## Finding the biaxial strain in the (0001) plane that gives Cd5Se2S3 (R3m) a chosen density

The question is which biaxial strain in the (0001) plane brings the density of Cd5Se2S3 (R3m) to 5.210 g/cm³, within 0.009 g/cm³. Calculations with PBEsol in the unnamed code answer it. Runs are possible only at -1, 0, +1 and +2 %.

The first run, at −1 %, gives 5.267 g/cm³. So far the result is too high. Since stretching a crystal usually lowers its density, the next setting is 0 %. It gave 5.209 g/cm³. This meets the target of 5.210 g/cm³ within the tolerance. The search stops after two runs. Between the runs, the value 5.210 g/cm³ would fall at roughly −0.02 %.